Calculations with vdW-DF3-opt2, run in Quantum ESPRESSO, are used to find the pressure that gives GaCo (CsCl type) a density of 9.87 g/cm³ within 0.04 g/cm³. Runs may be made at 0, 5, 10, 15 and 20 GPa. No other settings are possible.

The search begins at 0 GPa, with a result of 9.21 g/cm³.
As pressure raises the density, and the present result is too low, the setting 10 GPa lies on the appropriate side. Its run gives 9.65 g/cm³.
The last two runs, joined by a straight line, point to about 15.0 GPa. At 15 GPa, the nearest setting available, the result is 9.85 g/cm³.
Since this is within the tolerance, the search is closed, having taken three runs in total.